**Control of the band gap of Zn4TeSeS2 (P3m1) by way of the strain along [0001] under uniaxial stress**

At which strain along [0001] under uniaxial stress does the band gap of Zn4TeSeS2 (P3m1) reach 1.014 eV, within 0.020 eV? Calculations with GLLB-SC in GPAW are used to find out. All structures had been relaxed with r2SCAN before these calculations. Only the settings -2, -1, 0, +1 and +2 % can be computed.

Run one is made at +1 % and gives 0.745 eV. The value is below the target, but the direction of change is not yet known. At -1 %, a second run gives 0.932 eV. A linear estimate from the last two results puts the target near -1.9 %. The closest setting available, -2 %, gives 1.006 eV. The search ends here, after three runs. The result is within the tolerance.